Which of these 16 crystals that contain hydrogen reaches a Young's modulus of 22.43 GPa (within 5.00 GPa)? We check one candidate after another with MACE-MPA-0 calculations in MACE 0.3.16. The table below lists the volume per atom for each candidate, as found in earlier calculations.

```
candidate    structure  volume per atom (Å³)
NaH          rock salt                14.362
LiCuH2           I-42d                 8.724
CuSiH2O4            Pm                 7.955
CrH2          fluorite                 5.770
BaLiPdH3      P6_3/mmc                14.771
ZrVH4             R-3m                 7.931
BaSrH4          P4/mmm                18.783
SrH2              Pnma                15.179
CeLu2H9          P-3m1                 8.360
Th2AlH4         I4/mcm                13.523
CsRbH2            R-3m                29.449
CaMg2Ni3H9       P-3m1                 7.933
Th2InH4         I4/mcm                14.185
Mg2WMoH4O10         P1                12.545
HfTiFe2H2         Amm2                10.154
LaHO              Fddd                17.197
```

To choose among the candidates, we lean on earlier results for crystals that contain hydrogen. In those, a larger volume per atom mostly came with a lower Young's modulus. The first candidate is Mg2WMoH4O10, and its Young's modulus comes out as 69.62 GPa. The result is above the target, so we move to a larger volume per atom and try BaSrH4, at 18.783 Å³. It gives 56.42 GPa. To bring the value down, we choose a crystal with a larger volume per atom, namely CsRbH2 (29.449 Å³). The result is 22.39 GPa. This is close enough to the target of 22.43 GPa, so the search ends with this crystal after three runs.